The pressure is sought at which PbTiO3 (P4mm) has a minimum direct gap of 2.77 eV, within 0.04 eV, using calculations with HSEsol in VASP. The crystal structures had been relaxed beforehand with PBEsol. Runs could be performed at 0, 4, 8 and 12 GPa and at no other settings.

The first run, at 0 GPa, gives 3.45 eV. The value from the first run, made at an extreme setting, exceeds the target. With the search thus confined to one side, 8 GPa follows and gives 2.79 eV. This lies within the tolerance, and the search ends after two runs.